## Crystals with the rock-salt structure: search for a given maximum zone-centre phonon frequency without LO shift

Goal: find among 11 crystals with the rock-salt structure a crystal whose maximum zone-centre phonon frequency without LO shift is 376.1 cm⁻¹, within 7.0 cm⁻¹. Each candidate was calculated separately with PET-MAD-S 1.6 in UPET. The volume per atom of each candidate was already known from earlier calculations and is listed below.

| candidate | volume per atom (Å³) |
|---|---|
| LiCl | 16.78 |
| InAs | 22.98 |
| AgBr | 24.33 |
| LaN | 17.92 |
| LuTe | 27.14 |
| NbN | 10.79 |
| InS | 22.39 |
| LaP | 27.35 |
| NaF | 12.15 |
| CaTe | 32.55 |
| RbF | 22.22 |

For crystals with the rock-salt structure, earlier results indicated that the maximum zone-centre phonon frequency without LO shift is mostly lower where the volume per atom is larger. The choice was guided by this.

1. A first calculation for RbF gave 160.0 cm⁻¹.
2. Too low. The next candidate, NbN, had a smaller volume per atom of 10.79 Å³ and came out at 374.0 cm⁻¹.

This crystal met 376.1 cm⁻¹, which ended the search after two runs.